Question: at which share of Te replaced by S does the mean nearest-neighbour distance of PdTe2 (Pa-3) reach 2.64 Å, within 0.04 Å? We answer it with calculations using PBE in CP2K. The available settings are 0, 12.5, 62.5, 87.5 and 100 %. There are no runs at any other setting.

The first calculation, at 100 %, yields 2.22 Å. We started at one end of the settings and landed too low. So the search continues on the only side left, with 87.5 %, giving 2.27 Å. Closer, but not there yet. Further in the same direction, at 12.5 %, we get 2.73 Å. The target lies between the results at 12.5 % and 87.5 %, so next is 62.5 %, between the two. It gives 2.52 Å. The search ends without a match. The target of 2.64 Å falls between the results for 12.5 % and 62.5 %, which are neighbours, but both miss the tolerance. 12.5 % comes closest with 2.73 Å. Interpolating linearly gives about 34 % for the target.